Which of 14 sheets that contain tin has an electron affinity of 5.31 eV, within 0.03 eV? You calculate the electron affinity for one candidate at a time with HSE06 in VASP. All calculations use geometries relaxed beforehand with r2SCAN.

Earlier calculations give the band gap for every candidate. We collect these values in the following table.

<table>
<tr><th>candidate</th><th>band gap (eV)</th></tr>
<tr><td>HfSn3Se2S6</td><td>1.278</td></tr>
<tr><td>GeSnO4</td><td>4.636</td></tr>
<tr><td>HfSn2Se6</td><td>1.026</td></tr>
<tr><td>Hf3SnSe2S6</td><td>0.896</td></tr>
<tr><td>GeSnSe2S2</td><td>1.162</td></tr>
<tr><td>HfSn3S8</td><td>1.689</td></tr>
<tr><td>HfSn2S6</td><td>1.904</td></tr>
<tr><td>GeSnSe4</td><td>0.898</td></tr>
<tr><td>SnO2</td><td>4.381</td></tr>
<tr><td>Sc2Sn2S5</td><td>0.598</td></tr>
<tr><td>GeSnS4</td><td>1.852</td></tr>
<tr><td>SnSe2</td><td>1.514</td></tr>
<tr><td>Pt2SnSe6</td><td>1.770</td></tr>
<tr><td>SnS2</td><td>2.486</td></tr>
</table>

For sheets that contain tin, previous calculations show that band gap and electron affinity mostly move in opposite directions. A larger band gap thus points to a smaller electron affinity, and we choose accordingly.

The first candidate is SnO2, and its electron affinity comes out as 5.21 eV. The value is too low. Next is SnS2, whose band gap of 2.486 eV is smaller, and the result is 4.92 eV. The rule of thumb fails for SnS2, whose result lies further from the target. Other factors besides the band gap matter, and the search continues. Since the value falls short of the target, GeSnSe2S2 comes next, with a smaller band gap of 1.162 eV. It gives 5.34 eV. The value is close enough to 5.31 eV, so this crystal is the answer.